The goal is to find the biaxial strain in the (001) plane that brings the maximum zone-centre phonon frequency without LO shift of Al2Ga2Sb3P (Pm) to 377.5 cm⁻¹, with a tolerance of 2.0 cm⁻¹. Each run is a PBEsol calculation in VASP 6.6.1. In this exercise, calculations are limited to 0, +0.75, +1.5 and +2.25 %.

The first run, at 0 %, gives 399.6 cm⁻¹. With +1.5 %, the next run gives 382.2 cm⁻¹. This is the only direction left, because the first run used the last setting at one end of the range and its value was too high. From a straight line through the last two points, the target should lie near +1.91 %. The closest setting we can use is +2.25 %, and there the result is 374.0 cm⁻¹. Between +1.5 % and +2.25 % there is no other setting to try, and the target of 377.5 cm⁻¹ falls between their results. Neither result is within the tolerance. We report +2.25 % as the closest, with 374.0 cm⁻¹, and note that a straight line between the two results crosses 377.5 cm⁻¹ at about +1.93 %.